**Solution: choosing the biaxial strain in the (010) plane that gives SiO2 (C2/c) its wanted volume per atom**

Using MACE-MPA-0 in MACE, runs at several settings of biaxial strain in the (010) plane are made until the volume per atom of SiO2 (C2/c) lies within 0.060 Å³ of 16.382 Å³. At settings other than -1.6, -0.8, 0, +0.8 and +1.6 %, no runs are possible.

Run one is made at 0 % and gives 15.775 Å³. Known from physics: stretching a crystal usually gives it more volume. With the current value too low, the search moves to +0.8 % and obtains 16.084 Å³.

Next comes +1.6 %, the available setting nearest to +1.57 %, where a straight line through the last two runs reaches the target. It gives 16.416 Å³. Since this lies within the tolerance of the target value, no further runs are needed.